ZrHfSnS6 (single layer): locating the biaxial strain in its plane that yields a chosen minimum direct gap

Using PBE in VASP, runs on ZrHfSnS6 (single layer) are made at several values of biaxial strain in its plane until the minimum direct gap comes to 1.087 eV, within 0.010 eV. Calculations could be carried out only at the following settings: -1.2, 0, +1.2 and +2.4 %.

A first calculation was made at 0 %. It gave 1.178 eV.

The value exceeds the target, and one run alone does not indicate the direction. A second run at +1.2 % gave 1.093 eV.

The target is thus met within the tolerance, and the search concludes.